Which of the crystals that contain sulfur reaches a target formation energy

The question is which of 9 crystals that contain sulfur has a formation energy of -0.6218 eV/atom, to within 0.0200 eV/atom. We answer it with PBEsol calculations in ABINIT 10.8.3, one candidate at a time.

The table collects the mean atomic mass of the candidates, which we know before starting.

\begin{tabular}{lr}
\hline
candidate & mean atomic mass (u) \\
\hline
Mg2SeSO2 (R3m) & 32 \\
MgSO (R3m) & 24 \\
TiSn3S8 (R-3m) & 55 \\
Li2VCuS4 (P-42m) & 32 \\
PbS (rock salt) & 120 \\
MgSnTeS (P4/mmm) & 76 \\
Sr3SiS (Imma) & 65 \\
MgZnGaCuS4 (I-4) & 44 \\
Zn2CdTeS2 (P3m1) & 72 \\
\hline
\end{tabular}

The choice follows a trend from earlier results for crystals that contain sulfur: those with a higher mean atomic mass mostly show a higher formation energy.

For MgSO, the first candidate, we obtain a formation energy of -1.2636 eV/atom.

To bring the value up, we select MgSnTeS, whose mean atomic mass of 76 u is higher, and obtain -0.6184 eV/atom.

This crystal therefore matches the target of -0.6218 eV/atom, and the search stops after two runs.